Runs with GFN1-xTB in tblite are to find the strain along [1-100] under uniaxial stress at which the mean nearest-neighbour distance of BP (P6_3/mmc) is 1.8551 Å, within 0.0010 Å. Only -1, -0.5, 0, +0.5 and +1 % are available as settings.

Beginning at 0 %: 1.8630 Å. Stretching a crystal usually moves its atoms apart. With the value too high, this points to -0.5 %, which gives 1.8576 Å.

Still short of the target. Continuing to -1 % gives 1.8524 Å. Between -1 % and -0.5 % the result crosses the target of 1.8551 Å, but both miss the tolerance, and there is no setting between them. Best result: 1.8576 Å, for -0.5 %. A straight line between the two reaches the target near -0.74 %.